The pressure at which the change in volume per atom of GaAs (zinc blende) attains −2.8 %, within 0.1 %, was located by means of PET-OMat-S+D3(BJ) calculations in UPET. Runs are available at 0.5, 1, 1.5 and 2 GPa and at no other settings.

At 1 GPa, the initial run gave a value of −1.5 %. The result lies above the target. To establish the trend, a second point was calculated at 1.5 GPa, giving −2.1 %. A straight line through the last two points reaches the target at about 2.08 GPa. The nearest available setting is 2 GPa, which gave −2.8 %. With this value inside the tolerance, the search was concluded.